I looked for the pressure that brings the band gap of Mg2SiO4 (spinel) to 7.09 eV, within 0.02 eV, using HSE06@PBE in GPAW 26.7.0. The crystal structures were relaxed beforehand with a different method, PBEsol. Only 0, 2.5, 5 and 7.5 GPa are available as settings for the runs, so intermediate values can't be checked directly.

First run: 0 GPa, giving 6.95 eV.

Since the first run used an extreme setting and its value was too low, the search can only move one way from there. The next run, with 2.5 GPa, gave 7.09 eV. 2.5 GPa does it, with 7.09 eV. The target of 7.09 eV was reached in two runs.